The question is at which biaxial strain in the (10-10) plane the in-plane stress of PtPb (NiAs type) reaches 0.6 GPa, within 0.1 GPa. We answer it with PET-MAD-S 1.6 calculations in UPET. The set of possible runs is limited to -1, -0.5, +0.5 and +1 %.

So first we try -0.5 %. That gives -0.8 GPa. The current value is too low. It is known that more stretching needs more tensile stress. Following that, the next setting is +1 %, with a result of 1.3 GPa. A straight line through the last two results hits the target at roughly +0.50 %. The nearest setting to that is +0.5 %, which gives 0.7 GPa. With 0.7 GPa at +0.5 %, the target is met, after three runs altogether.